### Screening crystals of space group Pmma that contain tin for a given density of states near the Fermi level

Which of 11 crystals of space group Pmma that contain tin has a density of states near the Fermi level of 0.134 states/eV per atom, within 0.010 states/eV per atom? We compute the density of states near the Fermi level one candidate at a time with PBEsol in GPAW. Below are the volumes per atom of the candidates, as found in earlier calculations.

```json
[
  {"candidate": "CoAuSn2", "volume per atom (Å³)": 19.20},
  {"candidate": "NiCuSn2", "volume per atom (Å³)": 17.43},
  {"candidate": "SiSn", "volume per atom (Å³)": 26.56},
  {"candidate": "SnPb", "volume per atom (Å³)": 37.70},
  {"candidate": "AgAuSn2", "volume per atom (Å³)": 22.48},
  {"candidate": "CuAgSn2", "volume per atom (Å³)": 20.41},
  {"candidate": "CuAuSn2", "volume per atom (Å³)": 20.55},
  {"candidate": "GeSn", "volume per atom (Å³)": 28.57},
  {"candidate": "Si3Sn", "volume per atom (Å³)": 22.95},
  {"candidate": "InCuSn2", "volume per atom (Å³)": 23.30},
  {"candidate": "SnC", "volume per atom (Å³)": 17.27}
]
```

For crystals of space group Pmma that contain tin, earlier results mostly pair a larger volume per atom with a lower density of states near the Fermi level, and this guides the search.

The search begins with NiCuSn2, at 0.426 states/eV per atom.

Above the target, hence GeSn next, whose volume per atom of 28.57 Å³ is larger. Result: 0.093 states/eV per atom.

A straight line through the last two results puts the target at a volume per atom of about 27.20 Å³. Closest among those left is SiSn (26.56 Å³), which gives 0.138 states/eV per atom.

The result is within tolerance, so this is the crystal sought, and the search ends after three runs.